For TaNb2CN2 (C2), we search for the biaxial strain in the (100) plane that gives a density of 9.532 g/cm³ within 0.020 g/cm³. The runs use PET-OMat-S in UPET. Calculations are available only at 0, +1.2, +2.4 and +3.6 %.

We start at 0 %. This gives 10.016 g/cm³. Because stretching a crystal usually lowers its density, a result that is too high points to +2.4 %. That setting gives 9.704 g/cm³. Drawing a straight line through the last two results points to about +3.7 %. At the nearest setting, +3.6 %, the result is 9.543 g/cm³. The tolerance is met, and the search ends here.